### Finding a target band gap among films that contain magnesium

Among 11 films that contain magnesium, we want one whose band gap is 0.331 eV, within 0.070 eV. The band gap comes from PBEsol calculations in VASP 6.6.1, one crystal at a time.

For each candidate, the mean nearest-neighbour distance is known from earlier work. Here are the values.

```
candidate        crystal structure                     film  mean nearest-neighbour distance (Å)
CaMgTa2N4(110)                   –   9 Å, Ca at the surface                               2.1152
MgZn3O4(11-20)                 R3m                    6.5 Å                               1.9023
MgZnO2(110)                      –   8 Å, Zn at the surface                               2.1093
MgCdS2(110)                 P4/mmm                   10.6 Å                               2.5950
Mg3Zn2HgO6(100)                 C2                    9.8 Å                               1.9493
Mg5Ni2Rh3(110)                   –  11 Å, Ni at the surface                               2.5738
Mg2Hg(100)                    Pnma                   12.2 Å                               2.8794
MgSb2(010)                  P2_1/m                    6.1 Å                               2.8738
MgPbO2(100)                 P4/nmm                    4.0 Å                               2.0905
MgZn3Hg2O6(100)                 C2                    5.1 Å                               1.9065
CaMg2(10-10)              P6_3/mmc                   10.8 Å                               3.2064
```

Earlier results for films that contain magnesium show a pattern. Those with a larger mean nearest-neighbour distance mostly have a smaller band gap. This guides our choice.

The first candidate is Mg3Zn2HgO6(100). The calculation gives 1.293 eV.

Too high. We move to a larger mean nearest-neighbour distance and choose MgCdS2(110), whose mean nearest-neighbour distance is 2.5950 Å. The result is 0.370 eV.

This matches the target of 0.331 eV. The search ends here.